To pin down the biaxial strain in the (001) plane at which La2MgO4 (I4/mmm) had a band gap of 4.298 eV, within 0.008 eV, a series of HSE06@PBE runs was made in GPAW. The structures used here had first been relaxed with r2SCAN. Only a fixed set of settings was available for the simulations: -0.8, 0, +0.8 and +1.6 %.

The initial run was made at −0.8 % and gave 4.141 eV. The first run had used the setting at one end of the range, and its value came out too low. That left only settings on one side, so the next run used +0.8 %, which gave 4.244 eV. A linear estimate from the last two runs put the target near +1.64 %, so the run was made at +1.6 %, the closest setting available. It gave 4.300 eV. With that, the target of 4.298 eV was met, and the search stopped.